# Finding the biaxial strain in its plane that gives W2MoSe3S3 (single layer) the wanted band gap

The goal is a band gap of 1.49 eV for W2MoSe3S3 (single layer), with a tolerance of 0.03 eV, and the setting we vary is the biaxial strain in its plane. Each run is a PBE calculation in GPAW 26.7.0. Runs exist for 0, +1, +2 and +3 %. Those are the only settings we can pick from.

Our first setting is 0 %, and it gives 1.61 eV.

So the opening run was at the edge of the range, and it gave too high a value. There is no room to go further out, which means every remaining candidate is on one side. We take +1 % next and get 1.50 eV. That is within the tolerance, so the search ends here, after two runs.